Target: a transverse strain of 0.25 % within 0.03 % for Al4SbAs2P (Pmm2). Variable: strain along [001] under uniaxial stress. Calculations: PBEsol, GPAW. Restriction: the setting is limited to -1, -0.5, +0.5 and +1 %.

Starting at +0.5 %: -0.17 %. The value so far is too low. Since a crystal that is stretched in one direction usually shrinks across it, the next setting is -0.5 %, on the side this indicates. It gives 0.17 %. The step helped but fell short. Going further, to -1 %, gives 0.34 %. No setting meets the target. The neighbouring settings -1 % and -0.5 % give results on either side of 0.25 %, but neither lies within the tolerance. The closer is -0.5 %, with 0.17 %. Linear interpolation between the two results reaches the target at about -0.74 %.